# Searching crystals of space group P6_222 for a given maximum zone-centre phonon frequency without LO shift

Which of these 8 crystals of space group P6_222 has a maximum zone-centre phonon frequency without LO shift of 962 cm⁻¹, within 40 cm⁻¹? We'll check them one by one, using PET-OMat-S in UPET 0.3.1.

The table below shows the mean nearest-neighbour distance for each candidate. We have these from earlier calculations.

```
candidate  mean nearest-neighbour distance (Å)
GeO2                                     1.750
CO2                                      1.399
Mg2Pt                                    2.746
SiO2                                     1.623
TaGe2                                    2.679
SnO2                                     1.950
TaSi2                                    2.586
TaAs2                                    2.800
```

Here is a useful trend. Among crystals of space group P6_222, when the mean nearest-neighbour distance is larger, the maximum zone-centre phonon frequency without LO shift is mostly lower. Earlier results show this. We follow it.

First candidate: TaSi2. Result: 398 cm⁻¹.

Below target. Next is SnO2, whose mean nearest-neighbour distance is smaller, at 1.950 Å. We get 860 cm⁻¹.

Linear estimate: a mean nearest-neighbour distance of about 1.810 Å. Closest remaining: GeO2, at 1.750 Å. Value: 978 cm⁻¹.

So this is the crystal we were looking for.